Here we look for a crystal among 15 crystals that contain silicon with a formation energy of 0.2398 eV/atom, within 0.0300 eV/atom, calculating the formation energy with PBEsol in the unnamed code candidate by candidate.

From earlier calculations, the candidates have the following values of volume per atom.

```
candidate           volume per atom (Å³)
ThSi2 (fluorite)                   25.29
Si6Ge7Sn2C (P3m1)                  21.37
Si3Ge11 (R3m)                      22.13
TaNbSi (P3m1)                      17.19
VWSi2Ge2 (Amm2)                    13.79
CoMoSi4 (Cmmm)                     12.69
SiGeSnN4 (Pm)                      12.89
Ni2PdPtSi3Ge (Pm)                  13.62
WMoSiGe (P3m1)                     15.07
Pt5Si3Ge2 (P4/mmm)                 14.95
Si2SnPbC2 (Imm2)                   17.96
Ti2Si3C5 (P3m1)                    11.31
Ti3Si (P4_2/n)                     15.84
TiNbSi4 (Amm2)                     14.27
TiCoSi (P-62m)                     12.56
```

The choice here is guided by earlier results for crystals that contain silicon, where a larger volume per atom has mostly come with a higher formation energy. A first calculation for SiGeSnN4 yields a formation energy of -0.2864 eV/atom. That is too low, so the next candidate has a larger volume per atom: Si2SnPbC2, with 17.96 Å³. It gives 0.2312 eV/atom. The result falls within the tolerance, so this crystal is the answer and no more candidates need checking.